## Finding the biaxial strain in the (100) plane that gives Sr2TiSnO6 (I4/m) the minimum direct gap we want

At what biaxial strain in the (100) plane does the minimum direct gap of Sr2TiSnO6 (I4/m) reach 3.148 eV, to within 0.007 eV? In this example we answer that question with PBEsol calculations in VASP 6.6.1. Only the following settings are available for the runs: -1.5, -1, -0.5 and 0 %.

Starting at 0 %, we obtain 3.058 eV. As the first run was made at an end of the range and fell short, there is just one direction left to explore. Trying -0.5 % gives 3.102 eV.

A linear estimate from the last two runs points to about -1.02 %. The nearest setting we can use is -1 %, and it gives 3.145 eV. This is within the tolerance, so the search ends here.